This part looks for the pressure that gives ReMoSe4 (P-6m2) a density of states near the Fermi level of 0.546 states/eV per atom, within 0.007 states/eV per atom. All runs use PBE in GPAW. We took structures that had already been relaxed with rev-vdW-DF2. Calculations are only available at the following settings: 0, 1.5, 3 and 4.5 GPa.

The first run, at 0 GPa, gives 0.608 states/eV per atom. A first run at the outermost setting gave a value that was too high. The only way to go from there is toward the other end, so we tried 3 GPa next and got 0.527 states/eV per atom. The target lies between the results at 0 GPa and 3 GPa, so we try 1.5 GPa, which lies between them. It gives 0.564 states/eV per atom. The search ends without a match. Results for 1.5 GPa and 3 GPa, two neighbouring settings, fall on either side of 0.546 states/eV per atom, and neither is close enough. The nearest is 1.5 GPa, which gave 0.564 states/eV per atom. Interpolating linearly between them gives about 2.2 GPa for the target.